We want to find the pressure at which the lattice parameter a of AlBAs2 (P-4m2) reaches 3.62 Å, within 0.01 Å. We answer this with calculations using PBEsol in VASP. The runs are limited to 0, 2, 4 and 6 GPa.

The first result, at 0 GPa, is 3.65 Å. The value so far is too high. We know that pressure usually shortens the lattice parameters. So the next run used 4 GPa. It gave 3.60 Å.

A straight line through the last two runs reaches the target at about 2.4 GPa. The nearest setting we can use is 2 GPa. It gives 3.62 Å. That is close enough to the target of 3.62 Å. The search stops here.